The aim is to find the pressure that brings the density of AlN (wurtzite) to 3.32 g/cm³, to within 0.01 g/cm³. Calculations use PBEsol in Quantum ESPRESSO. We can run at 0, 1.5, 3, 4.5 and 6 GPa only.

A first run at 0 GPa returns 3.25 g/cm³. So far the result is too low. Given that pressure raises the density, 1.5 GPa is the natural next step, and it gives 3.27 g/cm³. The step went the right way but not far enough, so we go on to 3 GPa. It gives 3.29 g/cm³. Not far enough yet. The next run, at 6 GPa, yields 3.34 g/cm³. A straight line through the last two runs reaches the target at about 4.8 GPa. The nearest available setting is 4.5 GPa, which gives 3.32 g/cm³. Since this falls within the tolerance, no further run is needed.

All runs, in the sequence in which they were carried out, are collected here.

| pressure (GPa) | density (g/cm³) |
|---|---|
| 0 | 3.25 |
| 1.5 | 3.27 |
| 3 | 3.29 |
| 6 | 3.34 |
| 4.5 | 3.32 |